We sought the biaxial strain in the (110) plane at which the volume per atom of BaTi2PbO6 (I4mm) reaches 14.36 Å³ to within 0.03 Å³, using SevenNet-0 calculations in SevenNet 0.13.0. Runs are available at -1, 0, +1 and +2 % and at no other settings.

An initial calculation at -1 % returned 14.29 Å³.

It is known that stretching a crystal usually gives it more volume. With the current value too low, the search moved to 0 %, where the result was 14.46 Å³.

No setting met the tolerance. The target of 14.36 Å³ lies between the results for -1 % and 0 %, which are neighbouring settings, but neither result is close enough. The nearer of the two is -1 %, with 14.29 Å³, and linear interpolation between them places the target at about -0.6 %.